The target was a mean nearest-neighbour distance of 2.44 Å, within 0.03 Å. The candidates were 13 crystals of three elements. I calculated one at a time, with PBEsol in GPAW.

Each candidate's mean atomic mass was already available:

| candidate | mean atomic mass (u) |
|---|---|
| LiFe6Si4 (R-3m) | 41 |
| LiCuS2 (Pnnm) | 34 |
| Al6As5P (P3m1) | 47 |
| AuBiS2 (P3m1) | 118 |
| Ge2Sn3Pb (Imm2) | 118 |
| AuPd3Sn2 (P-3m1) | 126 |
| ZnHg3Se4 (P-43m) | 123 |
| BaClF (P4/nmm) | 64 |
| KFeSe2 (C2/c) | 63 |
| ScGa3N4 (Pm-3m) | 39 |
| TiGeO3 (Amm2) | 34 |
| Tl4BrCl3 (Pm-3m) | 125 |
| MgCdGe (I-4m2) | 70 |

I chose by mean atomic mass. In earlier results for crystals of three elements, crystals with a higher mean atomic mass mostly have a larger mean nearest-neighbour distance.

Tl4BrCl3 came first, with a result of 3.19 Å.

That is too high, so I picked a crystal with a lower mean atomic mass: ScGa3N4, at 39 u. It gave 2.16 Å.

The last two results, on a straight line, call for a mean atomic mass near 62 u. Among the remaining crystals, KFeSe2 is closest with 63 u. Its result was 2.57 Å.

A straight line through the last two results puts the target at a mean atomic mass of about 55 u. Of those left, Al6As5P comes nearest, at 47 u. It gave 2.44 Å.

This one fits, so I stopped here.